### Volume per atom of Co3Ni3Pt (R3m) as a function of strain along [0001] under uniaxial stress

This search looks for the strain along [0001] under uniaxial stress at which the volume per atom of Co3Ni3Pt (R3m) comes to 11.50 Å³, to within 0.01 Å³. EAM calculations, run in LAMMPS. Only -2, -1, 0, +1 and +2 % are open for calculation.

The starting run, at 0 %, yields 11.55 Å³. Current result: too high. Because stretching a crystal usually gives it more volume, -2 % is the setting to try next. The run gives 11.45 Å³.

The last two runs put the target at about -1.0 % on a straight line. The closest setting, -1 %, gives 11.50 Å³. That meets the target of 11.50 Å³ within tolerance. Search closed after three runs.